# Finding the biaxial strain in the (001) plane that sets the strain normal to the plane of CuBr2 (C2/m)

At which biaxial strain in the (001) plane does the strain normal to the plane of CuBr2 (C2/m) reach −0.7 %, within 0.1 %? Calculations with PBE+D3(BJ) in VASP answer this. Only the values -1.6, -0.8, +0.8 and +1.6 % can be sampled in the calculations.

The search begins at +1.6 %, which gives −1.3 %. The value is too low at this point. We moved to −0.8 %, since a crystal that is stretched in a plane usually gets thinner across it. The new value is 0.7 %. A straight line through the last two runs reaches the target at about +0.88 %. The nearest available setting is +0.8 %, which gives −0.7 %. This is within the tolerance of the target. The search ends here.